## Finding a target formation energy among crystals that contain lead

Our goal is a formation energy of −2.9923 eV/atom, within 0.1000 eV/atom, and the candidates are 10 crystals that contain lead. Each is calculated separately with LAK using VASP 6.6.1. Before the search begins, it helps to recall the volume per atom of each candidate, which earlier calculations have already provided. These values are given in the following table.

| candidate | structure | volume per atom (Å³) |
|---|---|---|
| SiGe2Pb | P-4m2 | 27.347 |
| CaPbPBr | Pmm2 | 39.262 |
| GePbC2 | P-4m2 | 15.645 |
| Ru4SiPb3 | R3 | 18.637 |
| ZrTiPb2O6 | P4mm | 14.188 |
| SrPbO3 | I4/mcm | 15.262 |
| BaNaRePbO6 | F-43m | 14.326 |
| Ca2TiPbO6 | Fm-3m | 13.376 |
| SrMg2Pb | P4/mmm | 31.391 |
| CaTi2PbO6 | P4/mmm | 12.111 |

Earlier results for crystals that contain lead show that those with a larger volume per atom mostly have a higher formation energy as well. This trend guides the choice of which candidate to try next. We start with SrPbO3, for which the calculation gives −1.9730 eV/atom. Because the last value is too high, the next candidate should have a smaller volume per atom. CaTi2PbO6, at 12.111 Å³, is chosen and yields −3.0378 eV/atom. Because this result meets the target of −2.9923 eV/atom within the tolerance, this crystal is the one the search was after.